Finding the thickness of a film with (11-20) faces at which BN (wurtzite) reaches a target ionisation energy

Using PBEsol in SIESTA, we look for the thickness of a film with (11-20) faces that brings the ionisation energy of BN (wurtzite) to 6.79 eV, within 0.03 eV. The geometries used here come from an earlier relaxation with PBE. Now, runs can be done at 3.8, 6.4, 8.9 and 11.5 Å, but not at any other setting.

We start at 8.9 Å, which gives 6.70 eV. The value falls short, and with only one point we don't know which way to go. A second run at 6.4 Å gives 6.54 eV. The last step moved us away from the target, so the next run is at 11.5 Å, on the other side. It gives 6.77 eV. So we have hit the target of 6.79 eV within the tolerance, and it took three runs in total.

Putting it all in one place, the table shows the runs from above in the same order as they were carried out.

| thickness (Å) | ionisation energy (eV) |
|---|---|
| 8.9 | 6.70 |
| 6.4 | 6.54 |
| 11.5 | 6.77 |